# Finding a crystal with the right maximum zone-centre phonon frequency without LO shift among crystals of space group P-6m2

The question here is which of 10 crystals of space group P-6m2 has a maximum zone-centre phonon frequency without LO shift of 644.58 cm⁻¹, within 20.00 cm⁻¹. We calculate the maximum zone-centre phonon frequency without LO shift one candidate at a time with PBE in GPAW.

Here is the volume per atom for each candidate, known from earlier calculations:

<table>
<tr><th>candidate</th><th>volume per atom (Å³)</th></tr>
<tr><td>BaScGeH</td><td>23.07</td></tr>
<tr><td>Ag3BrCl2</td><td>23.32</td></tr>
<tr><td>TaNbP2</td><td>15.99</td></tr>
<tr><td>Co2PBr</td><td>14.59</td></tr>
<tr><td>ZrHfN2</td><td>11.92</td></tr>
<tr><td>CsBa2PCl2</td><td>38.14</td></tr>
<tr><td>KBa2PCl2</td><td>35.32</td></tr>
<tr><td>Y2Se2S</td><td>29.95</td></tr>
<tr><td>Co3Pd</td><td>12.24</td></tr>
<tr><td>RbBa2PCl2</td><td>36.60</td></tr>
</table>

Earlier results for crystals of space group P-6m2 show that those with a larger volume per atom mostly have a lower maximum zone-centre phonon frequency without LO shift, and we use this to guide the choice.

1. The first candidate is Co3Pd, which gives 275.63 cm⁻¹.
2. With the value below the target, ZrHfN2 is tried next for its smaller volume per atom of 11.92 Å³. The result is 633.37 cm⁻¹.

That settles it: this is the crystal we were looking for, found after two runs.